### Crystals that contain aluminium screened for a prescribed maximum zone-centre phonon frequency without LO shift

The aim is to identify which of 12 crystals that contain aluminium has a maximum zone-centre phonon frequency without LO shift of 399 cm⁻¹ within 20 cm⁻¹. Candidates are calculated one after another with SevenNet-0+D3(BJ) in SevenNet 0.13.0. The following table lists the bulk modulus of every candidate, as known from earlier calculations.

| candidate | bulk modulus (GPa) |
|---|---|
| ScAl2InO6 (P2_1/c) | 147.74 |
| Lu2AlGaO6 (R3) | 187.97 |
| AlInO3 (R3c) | 169.91 |
| VCr2AlO6 (R3) | 202.95 |
| Al2GaB3N6 (Cm) | 251.57 |
| AlGaSbP (I2_12_12_1) | 67.31 |
| Al5As4P (R3m) | 79.22 |
| YAlO3 (cubic perovskite) | 204.29 |
| YScAlN3 (P3m1) | 219.31 |
| ScAl6InN8 (R-3m) | 221.77 |
| AlGa3Sb2As2 (P3m1) | 54.97 |
| AlIn3O6 (R3) | 165.59 |

Candidates are selected using a trend found in earlier results for crystals that contain aluminium: those with a higher bulk modulus mostly have a higher maximum zone-centre phonon frequency without LO shift. The search starts with AlGa3Sb2As2, which gives 291 cm⁻¹. The last result falls short of the target. A candidate with a higher bulk modulus is therefore calculated: AlGaSbP (67.31 GPa), which yields 401 cm⁻¹. The target is thereby met within the tolerance, and this crystal is taken as the one looked for.